To find the share of Y replaced by In for which the mean nearest-neighbour distance of YN (rock salt) equals 2.396 Å within 0.005 Å, we run a series of PET-OMat-S calculations in UPET. The choice is restricted to the settings 0, 25, 50, 75 and 100 %, since runs are possible at these values only.

We start at 100 %, which gives 2.357 Å. With the first run already at an end of the range and its value too low, there was just one direction left to go. Moving that way to 75 % gave 2.385 Å. Going the right way, but not yet far enough, we take the next run at 50 % and obtain 2.409 Å. The target of 2.396 Å falls in the gap between two neighbouring settings, 50 % and 75 %. Since neither result is within the tolerance, there is no setting to report. The best available is 75 %, which gives 2.385 Å, and a linear estimate between the two places the target at about 64 %.

The table below lists all of these runs in the order in which they were made.

| share replaced (%) | mean nearest-neighbour distance (Å) |
|---|---|
| 100 | 2.357 |
| 75 | 2.385 |
| 50 | 2.409 |